**Finding the biaxial strain in the (001) plane at which KNbSO2 (P4mm) has a desired volume per atom**

Calculations with PBE in VASP were used to locate the biaxial strain in the (001) plane at which the volume per atom of KNbSO2 (P4mm) came to 19.379 Å³, within 0.020 Å³. Only the settings 0, +1.5, +3 and +4.5 % were available for the calculations.

The first run, at 0 %, gave 18.980 Å³. The value obtained so far was too low. Since stretching a crystal usually gives it more volume, the search moved to +3 %, which gave 19.310 Å³. Since the last change was in the correct direction but too small, we continued to +4.5 % and obtained 19.377 Å³. This value fell within the tolerance, so the search was concluded after three runs.